# Crystals that contain arsenic screened for a target maximum zone-centre phonon frequency without LO shift

Using SevenNet 0.13.0 with SevenNet-0, the maximum zone-centre phonon frequency without LO shift was computed candidate by candidate to find which of 11 crystals that contain arsenic comes to 319.78 cm⁻¹ within 10.00 cm⁻¹. From earlier calculations, the bulk modulus is already known for every candidate. These values are collected below.

```
candidate         bulk modulus (GPa)
Al2Ga3Sb4As (Cm)               46.46
Al3SbAsP (Imm2)                66.82
EuFe2AsP (I4mm)                68.16
Os2As2O7 (Fd-3m)              232.99
Ga6AsN5 (P31m)                107.44
Ru2AsP (Pmn2_1)               145.33
Al3SbAs2 (P3m1)                58.63
GaIn4As5 (Imm2)                43.39
In5Sb2As3 (Imm2)               39.21
Al4SbAs2P (R3m)                65.25
Y2TaAs3O (Immm)                92.59
```

In earlier results for crystals that contain arsenic, a higher bulk modulus usually came with a higher maximum zone-centre phonon frequency without LO shift. Candidates were selected with this in mind.

1. For Ga6AsN5, the first candidate, the result is 477.37 cm⁻¹.
2. The value lies above the target. The search therefore moves to In5Sb2As3, whose bulk modulus of 39.21 GPa is lower, and obtains 192.74 cm⁻¹.
3. The linear estimate based on the last two results is a bulk modulus of about 69.66 GPa. Of the candidates not yet calculated, EuFe2AsP (68.16 GPa) lies nearest and yields 376.69 cm⁻¹.
4. A straight line through the last two results puts the target at a bulk modulus of about 59.20 GPa. Of the remaining candidates, Al3SbAs2 comes nearest (58.63 GPa) and gives 325.25 cm⁻¹.

Because this result lies within the tolerance, this crystal is the one sought, identified after four runs.